# Search over strain along [0001] under uniaxial stress for a set volume per atom of MgCN2 (R-3m)

MgCN2 (R-3m): which strain along [0001] under uniaxial stress gives a volume per atom of 11.063 Å³, to within 0.005 Å³? Calculations with vdW-DF-cx in SIESTA 5.4.2 should answer this. We are restricted to -3, -2, -1 and 0 %. Any other setting cannot be run.

Run 1, at 0 %, gives 11.101 Å³. -1 % next, because the value is too high and stretching a crystal usually gives it more volume. Result: 11.064 Å³. Inside the tolerance, so search finished. Total: two runs.